Using PBEsol in the unnamed plane-wave code, we seek the biaxial strain in the (001) plane for which the density of Mg5Cd2O7 (C2/m) comes to 5.358 g/cm³, allowing a tolerance of 0.010 g/cm³. Because the runs could be performed only at -3, -2, -1 and 0 %, the search for the wanted value is restricted to these settings.

We begin at 0 %, which yields 5.161 g/cm³. The value so far was too low. Because stretching a crystal usually lowers its density, the next run used -1 %, which gave 5.228 g/cm³. A straight line through the last two runs reaches the target at about -2.9 %. The nearest available setting is -3 %, which gives 5.358 g/cm³. This lies within the tolerance, so the search ends here.

All of these runs are collected in the following table in the order in which they were carried out.

```json
[
  {"strain (%)": 0, "density (g/cm³)": 5.161},
  {"strain (%)": -1, "density (g/cm³)": 5.228},
  {"strain (%)": -3, "density (g/cm³)": 5.358}
]
```